**Band gap of K2Se (antifluorite) as a function of biaxial strain in the (001) plane**

For K2Se (antifluorite), the biaxial strain in the (001) plane is to be found at which the band gap equals 2.37 eV to within 0.01 eV. The question is answered by calculations with rSCAN, using GPAW. Relaxation of the crystal structures had been carried out with r2SCAN in advance. No settings other than 0, +1.2, +2.4 and +3.6 % were considered in the calculations.

The value obtained in the first run, at +1.2 %, is 2.42 eV. The result lies above the target. To find the direction, a second run is performed at 0 %, which yields 2.47 eV. A linear estimate through the last two results gives about +2.4 %. The closest available setting, +2.4 %, is used next and yields 2.37 eV. This value lies within the tolerance, so the search was concluded after three runs.